Calculations with PET-OMat-S+D3(BJ) in UPET are made for one candidate after another, to find which of 10 crystals of space group Cmc2_1 has a volume per atom of 31.95 Å³ within 0.70 Å³. The following table lists the mean atomic mass of each candidate, which is already known.

| candidate | mean atomic mass (u) |
|---|---|
| Ba2CdAs2 | 107 |
| ScHS2 | 28 |
| SnO | 67 |
| In2S3 | 65 |
| GaIn2N3 | 57 |
| In2O3 | 56 |
| AlIn2N3 | 50 |
| Zn2CdS3 | 57 |
| In2Te3 | 122 |
| In2Se3 | 93 |

Among crystals of space group Cmc2_1, a higher mean atomic mass has in earlier results mostly gone with a larger volume per atom. The search makes use of this.

Starting with In2O3, the result is 12.82 Å³.

The value lies below the target. The next candidate has a higher mean atomic mass: In2Te3, at 122 u, which gives 33.29 Å³.

The last two results, joined by a straight line, point to a mean atomic mass near 118 u. The closest remaining candidate, Ba2CdAs2 (107 u), gives 32.23 Å³.

This lies within the tolerance of the target, and the crystal is the one looked for. The search ends after three runs.